**Which of the films that contain hafnium has the required density of states near the Fermi level**

Which of 10 films that contain hafnium has a density of states near the Fermi level of 0.518 states/eV per atom, within 0.060 states/eV per atom? We calculated the density of states near the Fermi level for one candidate at a time with PBEsol in GPAW 26.7.0.

From earlier calculations, the candidates have the following mean nearest-neighbour distances:

| candidate | crystal structure | film | mean nearest-neighbour distance (Å) |
|---|---|---|---|
| Zr3Hf(0001) | P6_3/mmc | 7.6 Å | 3.055 |
| HfVGa(001) | – | 7 Å, Ga at the surface | 2.654 |
| HfTiC2(110) | P4/mmm | 11.2 Å | 2.191 |
| Zr2Hf2CuAu(100) | C2/m | 5.6 Å | 2.768 |
| HfTiSi4(110) | F222 | 6.3 Å | 2.486 |
| HfNbC2(10-10) | R-3m | 3.7 Å | 2.114 |
| ZrHfSe4(11-20) | R-3m | 9.9 Å | 2.618 |
| Hf4TiC5(100) | C2/m | 13.9 Å | 2.185 |
| HfTa2Si4Ge2(001) | C222 | 6.7 Å | 2.641 |
| ZrHfSiGe(100) | Pmn2_1 | 7.6 Å | 2.576 |

The choice is guided by earlier results for films that contain hafnium: in these, a larger mean nearest-neighbour distance usually comes with a higher density of states near the Fermi level.

For Zr2Hf2CuAu(100), the first candidate, the density of states near the Fermi level is 1.991 states/eV per atom.

The result is above the target, so we moved to HfNbC2(10-10), whose mean nearest-neighbour distance is smaller at 2.114 Å. It gives 0.318 states/eV per atom.

From the last two runs, a linear estimate points to a mean nearest-neighbour distance of about 2.192 Å. HfTiC2(110), with 2.191 Å, is closest among the rest and yields 0.188 states/eV per atom.

The rule of thumb fails for HfTiC2(110), whose result moved away from the target. Clearly the mean nearest-neighbour distance is not the whole story, and the search continues. Since the value falls short, we chose HfTiSi4(110), with a larger mean nearest-neighbour distance of 2.486 Å, and obtained 0.531 states/eV per atom.

This meets the target of 0.518 states/eV per atom, so it is the crystal in question.